Our target is a substitution energy of 0.90 eV, with a tolerance of 0.06 eV. The candidates are 13 germanium-doped crystals. We compute their substitution energies one by one with PET-OMat-S in UPET. Before starting, we collect the distance to the site's neighbours of each candidate. These results come from earlier calculations and appear in the table below.

```
candidate,crystal structure,defect,mean distance to neighbours (Å)
LaBiO3,R3c,"Ge-doped, cell of 30 atoms",2.38
LaIrSi3,I4mm,"Ge-doped, cell of 25 atoms",2.65
In4AsP3,Pm,"Ge-doped, cell of 32 atoms",2.62
Sr2As,I4/mmm,"Ge-doped, cell of 30 atoms",3.36
K5CuSb2,R-3m,"Ge-doped, +1.2% biaxial strain in the (0001) plane, cell of 32 atoms",2.33
ZrCuSiAs,P4/nmm,"Ge-doped, cell of 32 atoms",2.63
P3N5,Imm2,"Ge-doped, cell of 32 atoms",1.80
NiSi2,fluorite,"Ge-doped, cell of 24 atoms",2.40
TiAl6W,C2/m,"Ge-doped, cell of 24 atoms",2.81
TiAl3,I4/mmm,"Ge-doped, cell of 36 atoms",2.84
SiS2,I-42d,"Ge-doped, cell of 48 atoms",2.25
Cu4SbAs,P4mm,"Ge-doped, cell of 24 atoms",2.67
AlInAsP,R3m,"Ge-doped, cell of 28 atoms",2.44
```

Among germanium-doped crystals, a larger distance to the site's neighbours mostly goes with a lower substitution energy. This is known from earlier results. It helps us choose the next candidate.

First we take Ge-doped TiAl3. Its substitution energy is 0.12 eV.

The last result lies below the target. We pick Ge-doped NiSi2, since its distance to the site's neighbours of 2.40 Å is smaller. Its result is 0.41 eV.

Too low. Next comes Ge-doped SiS2, with a smaller distance to the site's neighbours of 2.25 Å. It yields 0.93 eV.

That is close enough to 0.90 eV. This crystal is our answer.